Here we search for the pressure that gives KLiSe (P4/nmm) a minimum direct gap of 3.167 eV, within 0.030 eV, using PBEsol in VASP 6.6.1. Keep in mind that runs can be done at 0, 1.5, 3 and 4.5 GPa and nowhere in between.

Start with 0 GPa: the result is 2.606 eV. The first result, taken at an end of the range, was too low. That leaves settings on one side only, so we go on with 3 GPa, which yields 3.009 eV. A linear estimate from the last two runs points to about 4.2 GPa, so we run at 4.5 GPa, the closest setting, and get 3.175 eV. That is close enough to the target of 3.167 eV, and we are done after three runs.